We want the pressure at which SrPbP (P-6m2) has a volume per atom of 26.16 Å³, within 0.20 Å³. To find it, runs are made with PBE in Quantum ESPRESSO. Only the settings 0, 2, 4 and 6 GPa are available for calculation.

We begin at 0 GPa, which gives 29.91 Å³.

The current value is too high. It is known that pressure lowers the volume per atom, so the appropriate next step is 4 GPa, for which the value is 27.21 Å³.

The last two points, joined by a straight line, reach the target at about 5.6 GPa. The closest available setting, 6 GPa, gives 26.20 Å³.

The value lies inside the tolerance, so the search finishes with three runs.

The following table summarises each run in turn, in the order in which the calculations were done.

```json
[
  {"pressure (GPa)": 0, "volume per atom (Å³)": 29.91},
  {"pressure (GPa)": 4, "volume per atom (Å³)": 27.21},
  {"pressure (GPa)": 6, "volume per atom (Å³)": 26.20}
]
```